Searching crystals that contain boron for a wanted density

Here we search among 17 crystals that contain boron for one with a density of 6.386 g/cm³, within 0.200 g/cm³. Each candidate is calculated in turn with r2SCAN in VASP.

The mean atomic mass needs no new calculation. The values for all candidates are these:

```
candidate         mean atomic mass (u)
AlRe2B2 (Cmmm)                      84
Cr3AlB4 (Pmmm)                      28
B2AsN (C2/m)                        28
AlBP2 (R3m)                         25
BP (wurtzite)                       21
InB3N4 (P-43m)                      25
AlIn2BSb4 (Cm)                      94
B3SbN4 (P-43m)                      26
Ag3BO3 (R32)                        55
InBN2 (P-4m2)                       38
Sc2PbB2S7 (R32)                     45
InB2Sb3 (Imm2)                      84
Mo3B2C (Amm2)                       54
YScB2S6 (R-3)                       35
CrBC (P-6m2)                        25
MoB2 (R-3m)                         39
FeCoNi6B4 (Amm2)                    43
```

Within crystals that contain boron, earlier results show the mean atomic masses and densities mostly rising together, with a higher mean atomic mass usually meaning a higher density. This is what guides our choice.

For the first candidate, FeCoNi6B4, the calculation gives 8.162 g/cm³. The result is above the target, so we pick a crystal with a lower mean atomic mass. B2AsN, at 28 u, gives 4.210 g/cm³. Going by a linear estimate through the last two results, the target lies at a mean atomic mass near 36 u. Among the remaining crystals, YScB2S6 is closest with 35 u, and it gives 2.803 g/cm³. For YScB2S6 the result moved the wrong way, against the rule of thumb, which shows that the mean atomic mass does not settle everything. The search continues. To bring the result up, we choose MoB2, whose mean atomic mass is higher at 39 u. The calculation gives 7.118 g/cm³. Too high, so we move to a lower mean atomic mass and try InBN2 (38 u). Its result is 6.359 g/cm³. The value agrees with the target within the tolerance, and the search is complete after five runs.